The aim is to find the biaxial strain in the (0001) plane that brings the mean nearest-neighbour distance of SiGe2Sn (P3m1) to 2.4926 Å, within a tolerance of 0.0020 Å. The calculations are carried out with LDA in the unnamed plane-wave code. No settings other than 0, +1, +2 and +3 % could be computed in this series.

The series began at 0 %, with a result of 2.4728 Å. It is known that stretching a crystal usually moves its atoms apart. As the present value is too low, the search moved to +2 %, which gave 2.4938 Å. The result agrees with the target of 2.4926 Å within the tolerance, so no further runs are needed. The search took two runs. For a result of exactly 2.4926 Å, interpolation between the runs indicates about +1.89 %.